**The Debye temperature of crystals that contain tellurium: a screening**

We search 15 crystals that contain tellurium for one whose Debye temperature equals 172 K within 4 K. Each candidate in turn gets a calculation with PET-MAD-S 1.6 in UPET 0.3.1.

Each candidate comes with a known mean atomic mass, as listed below:

```json
[
  {"candidate": "La2BiTe (I4_1/amd)", "mean atomic mass (u)": 153.6},
  {"candidate": "Zn6Te5S (P-4m2)", "mean atomic mass (u)": 88.5},
  {"candidate": "Li2AlInTe4 (I-4)", "mean atomic mass (u)": 83.3},
  {"candidate": "Sb4Te4SeS (Pm)", "mean atomic mass (u)": 110.8},
  {"candidate": "Cd8Te4SeS3 (P3m1)", "mean atomic mass (u)": 99.1},
  {"candidate": "MgTe (rock salt)", "mean atomic mass (u)": 76.0},
  {"candidate": "HgZnTe2 (P6_3mc)", "mean atomic mass (u)": 130.3},
  {"candidate": "ZnTe (zinc blende)", "mean atomic mass (u)": 96.5},
  {"candidate": "Al5AgTe8 (F-43m)", "mean atomic mass (u)": 90.3},
  {"candidate": "Zn2Cd2TeSe2S (Pmm2)", "mean atomic mass (u)": 84.1},
  {"candidate": "BaMo3Te3 (P6_3/m)", "mean atomic mass (u)": 115.4},
  {"candidate": "In2TeS (Pmn2_1)", "mean atomic mass (u)": 97.3},
  {"candidate": "Zn5Te4Se (R3m)", "mean atomic mass (u)": 91.6},
  {"candidate": "Hf2Te3Se (Pm)", "mean atomic mass (u)": 136.5},
  {"candidate": "Sn5PbTe6 (C2/m)", "mean atomic mass (u)": 130.5}
]
```

To choose among the candidates, the search uses what earlier results show for crystals that contain tellurium, namely that a higher mean atomic mass mostly comes with a lower Debye temperature.

The search starts with Zn5Te4Se, whose Debye temperature comes out as 233 K. This is too high, so the next candidate has a higher mean atomic mass: HgZnTe2, with 130.3 u. It gives 171 K. That matches the target of 172 K, and the search stops after two runs.